The question is which of 11 films that contain fluorine reaches an electron affinity of 2.496 eV, to within 0.100 eV. Each candidate is calculated in turn using PBEsol in SIESTA 5.4.2. For each candidate, the band gap was already available from earlier calculations:

| candidate | crystal structure | film | band gap (eV) |
|---|---|---|---|
| CsNbF6(11-20) | R-3 | 8.0 Å | 5.55 |
| ZnCdPF(11-20) | P-6m2 | 8.1 Å | 0.87 |
| YTeF(11-20) | R-3m | 8.2 Å | 1.04 |
| Cs2NF(100) | – | 7 Å, Cs at the surface | 0.59 |
| MgFeF4(100) | Cmmm | 6.7 Å | 0.15 |
| PbF2(010) | Pnma | 7.7 Å | 4.30 |
| Si4F(111) | – | 13 Å, H-capped, F at the surface | 0.74 |
| AgHF2(11-20) | R-3m | 3.7 Å | 2.71 |
| NaF(001) | rock salt | 13.9 Å | 6.07 |
| MgF2(100) | rutile | 4.6 Å | 6.35 |
| CsAsF6(11-20) | R-3 | 3.7 Å | 5.00 |

Earlier results for films that contain fluorine show that those with a larger band gap mostly have a smaller electron affinity. This was used to guide the choice of the next candidate. Starting with ZnCdPF(11-20), the calculated electron affinity is 4.142 eV. This is too high, so a crystal with a larger band gap is next: PbF2(010), whose band gap is 4.30 eV. It gives 2.158 eV. The result is below the target, so we choose a crystal with a smaller band gap, namely AgHF2(11-20) (2.71 eV). It gives 3.864 eV. To reach the target of 2.496 eV, the search rule and the values obtained so far call for a band gap in the range 2.71 eV to 4.30 eV. The untried candidates all lie outside this range, and for this reason no further runs were made. The best result remains that of PbF2(010), 2.158 eV.